Ce (fcc): finding the pressure that gives the wanted density

Here we look for a pressure that brings the density of Ce (fcc) to 8.64 g/cm³. The tolerance is 0.10 g/cm³. The runs use r2SCAN in the unnamed plane-wave code. Keep the available settings in mind. They are -2, -1, 0, 0.3, 0.7, 1.5, 3, 5, 7.5 and 10 GPa, and nothing in between.

At 10 GPa, the first run gives 10.74 g/cm³. With the value too high, we look to what we know: pressure raises the density. This points to 0.7 GPa, which gives 9.31 g/cm³. A straight line through the last two runs reaches the target at about -3.66 GPa. The nearest available setting is -2 GPa. It gives 8.71 g/cm³. This is close enough to the target of 8.64 g/cm³, and we stop after three runs.